### A target shear modulus among crystals that contain magnesium

The search covers 15 crystals that contain magnesium. For each candidate, SIESTA calculates the shear modulus with PBE. The target is 40.3 GPa, with a tolerance of 2.0 GPa. Earlier calculations provide the starting data. The table lists the mean nearest-neighbour distance for each candidate.

```json
[
  {"candidate": "MgSe", "structure": "rock salt", "mean nearest-neighbour distance (Å)": 2.78},
  {"candidate": "Mg3Cu2O5", "structure": "I4/mmm", "mean nearest-neighbour distance (Å)": 2.12},
  {"candidate": "Mg3Sn", "structure": "Cu3Au type", "mean nearest-neighbour distance (Å)": 3.18},
  {"candidate": "Li2MgBi", "structure": "P4/mmm", "mean nearest-neighbour distance (Å)": 3.12},
  {"candidate": "Mg3Hg", "structure": "Cu3Au type", "mean nearest-neighbour distance (Å)": 3.09},
  {"candidate": "Mg2AsH", "structure": "P4/mmm", "mean nearest-neighbour distance (Å)": 2.31},
  {"candidate": "MgFeF4", "structure": "Cmmm", "mean nearest-neighbour distance (Å)": 2.04},
  {"candidate": "MgAg", "structure": "CsCl type", "mean nearest-neighbour distance (Å)": 2.89},
  {"candidate": "Mg4TeSe3", "structure": "P-43m", "mean nearest-neighbour distance (Å)": 2.65},
  {"candidate": "Mg3GaAs", "structure": "Pm-3m", "mean nearest-neighbour distance (Å)": 2.73},
  {"candidate": "MgCdNF", "structure": "P3m1", "mean nearest-neighbour distance (Å)": 2.09},
  {"candidate": "MgO", "structure": "zinc blende", "mean nearest-neighbour distance (Å)": 2.01},
  {"candidate": "MgAuSn", "structure": "half-Heusler", "mean nearest-neighbour distance (Å)": 2.82},
  {"candidate": "MgGeN2", "structure": "R3m", "mean nearest-neighbour distance (Å)": 1.91},
  {"candidate": "MgGeN2", "structure": "P3m1", "mean nearest-neighbour distance (Å)": 1.91}
]
```

Earlier results for crystals that contain magnesium show that those with a larger mean nearest-neighbour distance mostly have a lower shear modulus. This guides the choice of candidates.

Candidate one is Mg3Hg. It yields 22.9 GPa. The value falls short of the target. A crystal with a smaller mean nearest-neighbour distance is chosen next: Mg3GaAs, at 2.73 Å. It gives 13.1 GPa. The result for Mg3GaAs does not follow the rule of thumb. It lies further from the target. Other factors besides the mean nearest-neighbour distance matter. Since the value is too low, the next crystal needs a smaller mean nearest-neighbour distance. Mg3Cu2O5 has a mean nearest-neighbour distance of 2.12 Å. Its calculated value is 89.2 GPa. The linear estimate through the last two points is a mean nearest-neighbour distance of about 2.51 Å. No remaining candidate matches it exactly. Mg4TeSe3 is nearest, at 2.65 Å, and gives 14.9 GPa. The result lies below the target. The search moves to a smaller mean nearest-neighbour distance. The next candidate is Mg2AsH, with 2.31 Å. It yields 39.0 GPa. The target of 40.3 GPa is met by this crystal. The search stops after five runs.